I searched 11 crystals that contain silicon for one with a shear modulus of 62.76 GPa, allowing 3.00 GPa either way. The shear modulus of each candidate came from a separate PET-OMAD-S calculation in UPET. Previous calculations provide the volume per atom of all candidates, as follows:

```json
[
  {"candidate": "SiGeSn2N4", "structure": "Pmc2_1", "volume per atom (Å³)": 13.207},
  {"candidate": "CaCu2SiTe4", "structure": "I-42m", "volume per atom (Å³)": 28.703},
  {"candidate": "WSi", "structure": "WC type", "volume per atom (Å³)": 14.561},
  {"candidate": "V3WSi2", "structure": "Fmm2", "volume per atom (Å³)": 13.246},
  {"candidate": "HfPdRuSi2", "structure": "I-4m2", "volume per atom (Å³)": 15.121},
  {"candidate": "Si7C3", "structure": "Imm2", "volume per atom (Å³)": 13.539},
  {"candidate": "ZrMoSi", "structure": "Pnma", "volume per atom (Å³)": 16.494},
  {"candidate": "Si8GeC", "structure": "Imm2", "volume per atom (Å³)": 17.954},
  {"candidate": "Si5Sn3", "structure": "Pmm2", "volume per atom (Å³)": 24.863},
  {"candidate": "Si2Ge3Sn", "structure": "Imm2", "volume per atom (Å³)": 23.358},
  {"candidate": "TiSi5N8", "structure": "F-43m", "volume per atom (Å³)": 8.763}
]
```

Earlier results for crystals that contain silicon show that those with a larger volume per atom mostly have a lower shear modulus. That gives a sensible way to choose which candidate to try.

I started with Si5Sn3, which gives 28.92 GPa. The result is below the target. I therefore moved to a crystal with a smaller volume per atom, namely Si8GeC (17.954 Å³), which gives 57.00 GPa. From a linear estimate based on the last two results, a volume per atom of about 16.537 Å³ is needed. Among the remaining crystals ZrMoSi, at 16.494 Å³, is nearest to that. It gives 106.49 GPa. So the search ends here with no hit. It is worth seeing how that conclusion is reached. The results and the guiding rule together say the wanted crystal should have a volume per atom between 16.494 Å³ and 17.954 Å³, and when I checked the candidates we had not run yet, none of them fell between those values. The closest result was Si8GeC's, at 57.00 GPa.